The task is to find which of 13 crystals of four elements reaches a mean nearest-neighbour distance of 2.0890 Å ±0.0300 Å. Candidates are run one by one with PET-MAD-S 1.6 in UPET 0.3.1.

Candidates and their known mean atomic mass:

| candidate | structure | mean atomic mass (u) |
|---|---|---|
| HfNb2Mo2C5 | Imm2 | 61.63 |
| KNaGeF6 | F-43m | 27.63 |
| ScAl2InN4 | P1 | 33.72 |
| AlAuSeS | I2_12_12_1 | 83.75 |
| TaV2CN2 | P3m1 | 53.81 |
| Zn2Cd2Te3Se | R3m | 102.17 |
| Ba2BrClF2 | P4mm | 71.34 |
| ZnCd2Br4F2 | P4/mmm | 71.98 |
| AlGaIn2As4 | P-42m | 78.25 |
| BaSrZr2S6 | P-6m2 | 59.98 |
| ZnInNiBi | P3m1 | 111.97 |
| Sc2AlGaN4 | P4/mmm | 30.33 |
| LaTa2AgO7 | I-4m2 | 65.52 |

Earlier results for crystals of four elements show that a higher mean atomic mass mostly goes with a larger mean nearest-neighbour distance, which guides the choice here.

HfNb2Mo2C5 goes first and gives a mean nearest-neighbour distance of 2.2096 Å. Above the target. A lower mean atomic mass is tried with BaSrZr2S6 (59.98 u), which gives 2.7294 Å. BaSrZr2S6 breaks the rule of thumb and moves away from the target. The mean atomic mass isn't everything. Since the value is too high, the next candidate is KNaGeF6, whose mean atomic mass is lower (27.63 u). Result: 1.9702 Å. A straight line through the last two results puts the target at a mean atomic mass of about 32.69 u. Closest among those left is ScAl2InN4 (33.72 u), which gives 1.9411 Å. That went against the rule of thumb: ScAl2InN4 is further from the target, so more than the mean atomic mass matters. As the value fell short of the target, TaV2CN2, whose mean atomic mass is higher at 53.81 u, was calculated next and gave 2.1055 Å. That is the one, so no further candidates need to be checked.